The task was to find which of 14 crystals of three elements had a minimum direct gap of 2.2 eV, within 0.1 eV. The minimum direct gap was calculated with LDA in SIESTA 5.4.2 for one candidate at a time.

Before the search began, we collected the mean nearest-neighbour distance of each candidate from earlier calculations, as shown in the table.

```
candidate     structure  mean nearest-neighbour distance (Å)
Si2N2O           Cmc2_1                                1.664
ZrCoAs     half-Heusler                                2.486
Al2CO             I-42d                                1.916
Al2SbAs            P3m1                                2.517
K2PdC2            P-3m1                                2.076
GaAl3As4            R3m                                2.449
Si3GeO8            Cmmm                                1.776
ZnBe3O4              Pm                                1.665
SrZn2As2          P-3m1                                2.624
PtSnS4            P-3m1                                2.481
AlInP2              R3m                                2.401
SrW2O6             C2/m                                1.961
Al4AsP3            Amm2                                2.366
Al6AsN5            P31m                                1.925
```

The choice of the next candidate followed earlier results for crystals of three elements, in which a larger mean nearest-neighbour distance was mostly accompanied by a smaller minimum direct gap.

The search began with Si2N2O. Its minimum direct gap was calculated as 5.7 eV. That was too high, so a crystal with a larger mean nearest-neighbour distance came next: PtSnS4, whose mean nearest-neighbour distance was 2.481 Å. It gave 1.0 eV. A straight line through the last two results put the target at a mean nearest-neighbour distance of about 2.272 Å. Of the candidates left, Al4AsP3 came nearest, at 2.366 Å, and it gave 1.3 eV. Drawing a straight line through the last two results gave a mean nearest-neighbour distance of about 2.021 Å for the target. We chose K2PdC2, whose mean nearest-neighbour distance of 2.076 Å was nearest among those left, and obtained 1.5 eV. Because the last result was too low, Al2CO, with a smaller mean nearest-neighbour distance of 1.916 Å, was calculated next and gave 2.2 eV. This crystal met the requirement, and no further candidates were checked.